At which biaxial strain in the (100) plane does Y2GeO5 (C2/c) attain a density of 4.794 g/cm³ (tolerance 0.010 g/cm³)? This is addressed with PET-OMat-S calculations performed in UPET. Calculations are available only at the following settings: -2.4, -1.2, 0, +1.2 and +2.4 %.

The search starts at 0 %, giving 4.714 g/cm³.

It is known that stretching a crystal usually lowers its density. As the value so far is too low, the search moves to -1.2 %, which gives 4.791 g/cm³. This agrees with the target within the tolerance. The search ends after two runs.